### Setting the volume per atom of Ba3Al2Sn2 (Immm) by variation of biaxial strain in the (001) plane

Calculations (PBEsol, SIESTA 5.4.2) are used to find at which biaxial strain in the (001) plane the volume per atom of Ba3Al2Sn2 (Immm) equals 35.8 Å³, to within 0.1 Å³. Runs are possible only at the following settings: 0, +0.8, +1.6 and +2.4 %.

Starting at 0 %, a value of 34.6 Å³ is found. Because stretching a crystal usually gives it more volume, and the value obtained so far is too low, the search was moved to +1.6 %. This run gave 35.4 Å³. The linear estimate is about +2.40 %. Nearest setting: +2.4 %. Result: 35.8 Å³. The value is within the tolerance, and the search was stopped here, after three runs.